For TaAs2 (C2/m), the task is to find the thickness of a film with (100) faces at which the surface energy equals 1.621 J/m² to within 0.004 J/m². The runs below are r2SCAN calculations done in GPAW. The set of allowed settings is limited to 4.1, 8.1, 12.2 and 16.2 Å.

We start at 16.2 Å. This gives 1.632 J/m². The first run was made at an extreme setting, and the result was above the target. This leaves settings on one side only. We therefore try 8.1 Å next and obtain 1.563 J/m². The target lies between the results at 8.1 Å and 16.2 Å, so the next run is at 12.2 Å, between the two. It gives 1.622 J/m². Since this is close enough to 1.621 J/m², the search is complete.